Going through indium vacancies to match a defect formation energy

Which of 11 indium vacancies has a defect formation energy of 6.147 eV, within 0.100 eV? To find out, we run PET-OMat-S+D3(BJ) calculations in UPET, one candidate per run. The table below lists the outward shift of the neighbours of each candidate, known from earlier calculations.

| candidate | crystal structure | defect | mean outward shift of neighbours (Å) |
|---|---|---|---|
| Sc4In3N7 | R-3m | In vacancy (site 2 of 2), cell of 41 atoms | 0.14 |
| AlGaIn2N4 | P3m1 | In vacancy (site 1 of 2), cell of 31 atoms | 0.10 |
| Ga3In3As5P | P3m1 | In vacancy (site 3 of 3), cell of 35 atoms | -0.47 |
| In2HgTe4 | I-4 | In vacancy (site 1 of 2), cell of 34 atoms | -0.81 |
| Sc5In2N7 | C2/m | In vacancy, cell of 27 atoms | 0.09 |
| AlIn4As5 | R3m | In vacancy (site 2 of 4), cell of 29 atoms | -0.40 |
| InSb | zinc blende | In vacancy, cell of 31 atoms | -0.52 |
| GaInP2 | P3m1 | In vacancy, cell of 35 atoms | -0.44 |
| AlGa2InAs4 | R3m | In vacancy, cell of 31 atoms | -0.43 |
| In2Ag2AsBr | Pmn2_1 | In vacancy (next to 2 Ag and 2 As), cell of 23 atoms | -0.17 |
| AlGaInP3 | C2 | In vacancy (site 2 of 2), cell of 35 atoms | 0.18 |

Going by earlier results for indium vacancies, those whose outward shift of the neighbours is larger mostly have a defect formation energy that is higher. That steers the next pick.

1. We start with the In vacancy in GaInP2, whose defect formation energy comes out as 3.601 eV.
2. The result lies below the target. The next candidate therefore has a larger outward shift of the neighbours, namely the In vacancy in AlGaIn2N4 at 0.10 Å, and gives 6.147 eV.

So the search is over, since this crystal is the one being looked for.